## Finding the pressure at which HfPbSO2 (P4/mmm) reaches a target density

Task: find the pressure that gave HfPbSO2 (P4/mmm) a density of 8.7 g/cm³, to within 0.1 g/cm³. The calculations were done with PBE in Quantum ESPRESSO. The available settings were 0, 5, 10 and 15 GPa, and no calculations were made between or beyond them.

A first run was made at 0 GPa. It gave 8.4 g/cm³. At this stage the value was too low. It is known that pressure raises the density. The search therefore continued with 5 GPa, and the result was 8.7 g/cm³. The result was close enough to 8.7 g/cm³, within the tolerance, and the search stopped here.